At which pressure does the minimum direct gap of TiPdGe (half-Heusler) come to 1.66 eV, within 0.01 eV? This was determined from PBEsol calculations in Quantum ESPRESSO. Within this study, runs can be made at 0, 5, 10 and 20 GPa and at no other setting.

At 0 GPa, the initial calculation yields 1.52 eV. 10 GPa was tried next, because the first run, made at the end of the range of settings, gave a value that was too low and left candidates on one side only. It gave 1.61 eV.

A straight line through the last two runs reaches the target at about 15.6 GPa. The nearest available setting, 20 GPa, gives 1.66 eV. This lies within the tolerance, and the search for 1.66 eV ended after three runs.